Using PBEsol in Quantum ESPRESSO, runs on AlGa2N3 (I-4m2) are made at several values of biaxial strain in the (001) plane until the density comes to 5.184 g/cm³, within 0.005 g/cm³. It should be recorded that runs were possible at -1, -0.5, 0, +0.5 and +1 % and at no other settings.

The series began at 0 %, with a result of 5.208 g/cm³.

Since the value so far is too high and stretching a crystal usually lowers its density, the search continued with +0.5 %. This run gave 5.186 g/cm³.

The target is thus met within the tolerance, and the search concludes.